### A target density among crystals that contain tantalum

Calculations with HSE06 in the unnamed plane-wave code search 15 crystals that contain tantalum for a density of 5.579 g/cm³, within 0.400 g/cm³. One candidate is calculated at a time.

The table below gives the known mean atomic mass of every candidate.

```json
[
  {"candidate": "Ti2Ta", "structure": "Cmcm", "mean atomic mass (u)": 92},
  {"candidate": "TaMo3", "structure": "Fm-3m", "mean atomic mass (u)": 117},
  {"candidate": "HfTa3Si2", "structure": "Fmm2", "mean atomic mass (u)": 130},
  {"candidate": "Ba2ZrTaO6", "structure": "Fm-3m", "mean atomic mass (u)": 64},
  {"candidate": "TiTa4Mo", "structure": "C2/m", "mean atomic mass (u)": 145},
  {"candidate": "TaNbAl6", "structure": "P4/mmm", "mean atomic mass (u)": 54},
  {"candidate": "TiTa2N", "structure": "P4/nmm", "mean atomic mass (u)": 106},
  {"candidate": "TaIr5", "structure": "C2/m", "mean atomic mass (u)": 190},
  {"candidate": "ZrTa3Si2", "structure": "Fmm2", "mean atomic mass (u)": 115},
  {"candidate": "TaNbN", "structure": "P4/nmm", "mean atomic mass (u)": 96},
  {"candidate": "ZrHfTa2Si2", "structure": "Fmm2", "mean atomic mass (u)": 115},
  {"candidate": "Ta2AlRu3", "structure": "P4/mmm", "mean atomic mass (u)": 115},
  {"candidate": "TaC", "structure": "WC type", "mean atomic mass (u)": 96},
  {"candidate": "TaW", "structure": "Cmmm", "mean atomic mass (u)": 182},
  {"candidate": "Ta2WMoN4", "structure": "Amm2", "mean atomic mass (u)": 87}
]
```

Earlier results for crystals that contain tantalum show that those with a higher mean atomic mass mostly have a higher density. This trend guided the choice of candidates.

The search begins with HfTa3Si2, which gives 13.007 g/cm³. This exceeds the target. TaNbAl6 is chosen next, since its mean atomic mass of 54 u is lower. The result is 5.761 g/cm³. This is the crystal that was looked for. No further crystals were checked.